## Selecting among crystals that contain gallium by band gap

Calculations with r2SCAN in VASP determine the band gap of 10 crystals that contain gallium, one at a time, until one comes to 1.1 eV, within 0.1 eV. The crystal structures were relaxed beforehand with PBEsol.

For each candidate, the mean atomic mass is known in advance:

| candidate | structure | mean atomic mass (u) |
|---|---|---|
| ScAl2GaN4 | P-42m | 28 |
| AlGa2Co3 | I4/mmm | 57 |
| GaInAs2 | Pmmn | 84 |
| Sc2GaIn2N5 | R3m | 46 |
| Sc2GaN3 | Immm | 34 |
| Al2GaInSbAs3 | P1 | 73 |
| GaHgSn2O6 | R3 | 60 |
| GaN | wurtzite | 42 |
| Ga2InN3 | Cm | 49 |
| Li3AlGa2O6 | C2/m | 24 |

Earlier data on crystals that contain gallium show that the band gap is mostly smaller where the mean atomic mass is higher. This holds for crystals that contain gallium and directs the search. For Li3AlGa2O6, the first candidate, the band gap comes out as 5.3 eV. This is too high, so a crystal with a higher mean atomic mass is next: GaHgSn2O6, at 60 u. It gives 0.0 eV. The target lies above this value, so Ga2InN3, at a lower mean atomic mass of 49 u, is calculated next: 1.1 eV. This is the crystal that was looked for, and the search ends.